Using PBE in SIESTA 5.4.2, I searched for the biaxial strain in the (001) plane at which the calculated minimum direct gap of NaBr (rock salt) equals 4.229 eV to within 0.008 eV. Calculations can be carried out only at the following settings: -1.2, 0, +1.2 and +2.4 %.

My first run used +2.4 % and gave a value of 4.078 eV. My first run, at an end of the range of settings, fell short of the target. With every remaining setting on one side of it, I continued with +1.2 % and obtained 4.133 eV.

A linear estimate from the last two runs places the target near −0.9 %. I therefore ran at −1.2 %, the closest setting available, and obtained 4.234 eV. The result agrees with the target within the tolerance, and the search was complete after three runs.